The task is to find the pressure at which the lattice parameter c of TiTaPd2Si4 (Pm) reaches 6.8032 Å, within 0.0200 Å. This is determined by calculations with r2SCAN in the unnamed plane-wave code. Settings other than 0, 2.5, 5 and 10 GPa cannot be run.

A first calculation at 10 GPa yields 6.5742 Å.

The last value is too low. Because pressure usually shortens the lattice parameters, the search moves to 5 GPa. The result there is 6.7911 Å. The deviation from the target is within the tolerance, which ends the search.